Among 12 crystals that contain vanadium, we look for a formation energy of -0.787 eV/atom. A deviation of up to 0.100 eV/atom is accepted. Candidates are calculated one by one with PBEsol, using SIESTA 5.4.2.

Each candidate's volume per atom has been calculated before. The values are listed below.

```
candidate,structure,volume per atom (Å³)
NbVO4,Pc,10.8
YNbV5Sn6,Cmm2,18.7
VMnAsP,P3m1,13.7
BiVO4,Cmmm,12.9
TiVAl2,P4/mmm,14.9
TiVCo2Si2,P2_1/m,12.2
NbV2Te6,C2/m,24.8
TaNbVTe6,Cm,25.3
Sr2ScVO6,P4/mmm,12.2
V2AsC,P6_3/mmc,11.7
V6GaPb,Pm-3,14.4
V2SeO2,I4/mmm,12.4
```

In crystals that contain vanadium, volume per atom and formation energy mostly rise together: a larger volume per atom goes with a higher formation energy. Earlier results show this, and we use it here. First candidate: VMnAsP. Result: -0.519 eV/atom. The result is above the target. Next: a crystal with a smaller volume per atom, namely TiVCo2Si2 (12.2 Å³). Result: -0.781 eV/atom. This crystal meets the target of -0.787 eV/atom. The search ends after two runs.